The goal is a minimum direct gap of 2.6 eV, within 0.1 eV. There are 13 films with (010) faces to choose from, and each is calculated with PBEsol in Quantum ESPRESSO only when needed.

From earlier calculations, the mean nearest-neighbour distance is already known for each candidate:

| candidate | crystal structure | film | mean nearest-neighbour distance (Å) |
|---|---|---|---|
| PdSeS(010) | P2_1/c | 5.8 Å | 2.2619 |
| ZrTiO4(010) | P2/c | 11.0 Å | 1.9114 |
| NaLiAl2O4(010) | C2/m | 5.7 Å | 1.8617 |
| Y2Sc2InN5(010) | Immm | 9.3 Å | 2.2388 |
| Al3GaIn2As3P3(010) | Cm | 18.2 Å | 2.4052 |
| SiO2(010) | Pna2_1 | 14.1 Å | 1.6023 |
| Na2ZnGeO4(010) | C222_1 | 7.7 Å | 1.8883 |
| Sr3As4(010) | Fdd2 | 13.3 Å | 2.7570 |
| YVPb2O6(010) | Amm2 | 9.3 Å | 1.9731 |
| CaCdS2O8(010) | Amm2 | 6.9 Å | 1.6181 |
| ScInN2(010) | Pna2_1 | 10.6 Å | 2.0634 |
| Nb2O5(010) | Pmmn | 19.3 Å | 1.8629 |
| KClO3(010) | – | 8 Å, O at the surface | 1.7371 |

In earlier results for films with (010) faces, crystals with a larger mean nearest-neighbour distance mostly show a smaller minimum direct gap. That is the rule used here to select candidates.

Starting with NaLiAl2O4(010), the result is 3.6 eV.

Since the result is too high, we pick a crystal with a larger mean nearest-neighbour distance, namely ScInN2(010) (2.0634 Å), and get 1.8 eV.

The last two results, joined by a straight line, point to a mean nearest-neighbour distance of about 1.9738 Å. Of those left, YVPb2O6(010) with 1.9731 Å is nearest. It yields 2.6 eV.

That is within the tolerance, so this crystal is the answer, found after three runs.